Effect of biaxial strain in the (001) plane on the mean nearest-neighbour distance of Si3Ge (C2)

The aim is the biaxial strain in the (001) plane giving Si3Ge (C2) a mean nearest-neighbour distance of 2.318 Å, within 0.002 Å, found by PBEsol calculations in GPAW. Values exist only at -4.5, -3, -1.5 and 0 %, with no intermediate settings.

The first run, at -3 %, gives 2.331 Å.

With the current value too high, the search moves to -4.5 %, because stretching a crystal usually moves its atoms apart. This setting gives 2.319 Å. The result matches the target of 2.318 Å within the tolerance, so the search ends after two runs.